For GeSnO4 (Pmn2_1), the strain along [100] under uniaxial stress was sought at which the minimum direct gap equalled 1.08 eV to within 0.01 eV. All runs used LDA in VASP 6.6.1. The calculations could be set up at 0, +0.5, +1 and +1.5 % and at no other settings.

At 0 %, the initial run yielded 1.14 eV. The initial setting was at one end of the range, and the result was too high. All remaining candidates lay on one side of it. The next run used +0.5 % and gave 1.10 eV. The result moved toward the target without reaching it. The search continued to +1.5 %, which gave 1.04 eV. A straight-line estimate through the last two results gave roughly +0.83 %. Rounded to the nearest available setting, +1 %, this yielded 1.07 eV. This was within the tolerance, and the search ended after four runs.